Finding the right pressure for a chosen mean nearest-neighbour distance in CuSbI2Cl2 (P3m1)

We want the pressure at which CuSbI2Cl2 (P3m1) has a mean nearest-neighbour distance of 2.7892 Å, to within 0.0030 Å, and we find it with PBE+D3+U calculations in VASP. The choice is limited to the settings that can actually be calculated, namely 0, 1, 2 and 3 GPa.

We start at 1 GPa and get 2.8093 Å. With the current value too high, we can use a simple physical fact. Pressure usually brings the atoms closer together. Following this, the search moves to 2 GPa and obtains 2.7903 Å. That is within the tolerance, so the search ends here after two runs.